### Finding the biaxial strain in the (001) plane that gives Sr2HfTiO6 (Amm2) the volume per atom we want

For Sr2HfTiO6 (Amm2), we look for the biaxial strain in the (001) plane that brings the volume per atom to 13.492 Å³, within 0.040 Å³. Each run uses PBEsol in the unnamed plane-wave code. We can only run calculations at -1.5, 0, +1.5 and +3 %, so those are the settings we have to work with.

We start at 0 % and get 12.992 Å³.

Right now we are too low. Here the physics helps: stretching a crystal usually gives it more volume. That points us to +3 %, which gives 13.481 Å³. We now hit 13.492 Å³ within the tolerance, which finishes the search after two runs.